We want the pressure at which CsCl (CsCl type) has a volume per atom of 31.43 Å³, to within 0.30 Å³. The runs use PET-OMAD-S in UPET. The available settings are 0, 1.5, 3, 4.5 and 6 GPa. There are no runs at any other setting.

Starting point: 0 GPa, which gives 33.54 Å³. The value so far is too high. Since pressure lowers the volume per atom, the next setting to try is 1.5 GPa, on the side that this points to. It gives 31.29 Å³. At 1.5 GPa the result is 31.29 Å³, within the tolerance. Done after two runs.